The exercise asked at which biaxial strain in the (0001) plane the volume per atom of GaInAsN (P3m1) reached 19.18 Å³, within 0.03 Å³. Calculations with PBEsol in VASP 6.6.1 were used to answer it. Runs could be carried out only at 0, +0.8, +1.6 and +2.4 %, so the search was restricted to these settings.

The first run, at 0 %, gave 18.62 Å³.

The result so far was too low. Since stretching a crystal usually gives it more volume, the next run used +0.8 %, which gave 18.81 Å³.

Drawing a straight line through the last two results, we estimated the target at about +2.36 %. We ran at +2.4 %, the nearest available setting, and obtained 19.16 Å³.

The result was close enough to 19.18 Å³, within the tolerance, and the search stopped here.